We look for the share of Te replaced by Se at which CdTe (zinc blende) has a Poisson's ratio of 0.349, within 0.001. All runs use PBE in GPAW 26.7.0. The available settings are limited to 0, 25, 50, 75 and 100 %.

The first run, at 25 %, gives 0.335. This is too low, and one run does not show which way to go, so a second run follows at 50 %. It gives 0.341.

A straight line through the last two results meets the target at about 83 %, so we run at the nearest available setting, 75 %, and get 0.345. The change went the right way but not far enough. Moving on to 100 % gives 0.349. The target, 0.349, is met within tolerance. Search complete.